For TiTaAl4 (Amm2), we look for the biaxial strain in the (010) plane that brings the in-plane stress to -3.172 GPa, allowing a tolerance of 0.400 GPa. Each run is a PET-OMAD-S calculation in UPET 0.3.1. For this question, results are available only for -2, -1, +1 and +2 %.

We start with -1 % and obtain -2.218 GPa. We know that more stretching needs more tensile stress. With the current value too high, this points to -2 % as the next setting, and the run there gives -4.229 GPa. The search ends without a matching setting. The settings -2 % and -1 % are neighbours, and the target of -3.172 GPa lies between their results, but neither result falls within the tolerance. The closer of the two is -1 %, with -2.218 GPa. A straight line between the two results would reach the target at about -1.5 %.